Search over shear strain ε_xz for a set shortest interatomic distance in Lu (hcp)

For Lu (hcp), at which shear strain ε_xz does the shortest interatomic distance come to 3.303 Å within 0.002 Å? This is settled by PBEsol calculations in the unnamed code. For reference, the available settings are 0, +0.29, +0.57, +0.86, +1.14, +1.43, +1.71 and +2 %, and no others.

We begin at 0 %, which gives 3.340 Å. Value too high on the first run, at the limit of the range. With only one side left to try, +0.86 % is the obvious next step. It returns 3.316 Å. By a linear estimate the target sits at about +1.33 %, so the next run is at the nearest available setting, +1.43 %. Result: 3.302 Å. This meets the target of 3.303 Å to within the tolerance, and the search ends.